The question for this entry: which of 12 crystals of three elements has an elastic constant C11 of 93.0 GPa, within 10.0 GPa? We calculate the elastic constant C11 with PET-MAD-S 1.6 in UPET 0.3.1, one candidate at a time. Before starting, it helps to have the volume per atom of each candidate at hand. These values come from earlier calculations:

```
candidate         volume per atom (Å³)
LiAgH3 (R3c)                       9.3
Cd4HgSe5 (I-4m2)                  29.0
CdSn3S4 (R-3m)                    23.5
CsW2N6 (Fd-3m)                    17.7
Ta6CN2 (P312)                     13.5
RbTe2Se6 (R-3m)                   34.9
ScTiIr4 (F-43m)                   16.2
MgAg4Sb2 (R-3m)                   21.0
HfNb3N4 (R-3m)                    11.0
B2PN (P3m1)                        8.8
ZrHf3N4 (I4/mmm)                  11.8
BaLaMg4 (F-43m)                   31.1
```

Earlier results tell us that for crystals of three elements, the elastic constant C11 is mostly lower when the volume per atom is larger. That guides the choice here.

The first candidate is ZrHf3N4. Its elastic constant C11 comes out as 520.1 GPa.

To bring the value down we choose a larger volume per atom: RbTe2Se6 has 34.9 Å³ and gives 29.4 GPa.

A linear estimate from the last two results points to a volume per atom of about 31.9 Å³. The closest remaining candidate is BaLaMg4, at 31.1 Å³. It gives 54.8 GPa.

Fitting a straight line to the last two results gives an estimated volume per atom of 25.4 Å³. CdSn3S4, at 23.5 Å³, is the best match left. It yields 84.8 GPa.

That is close enough to 93.0 GPa, and this crystal is the one we were after.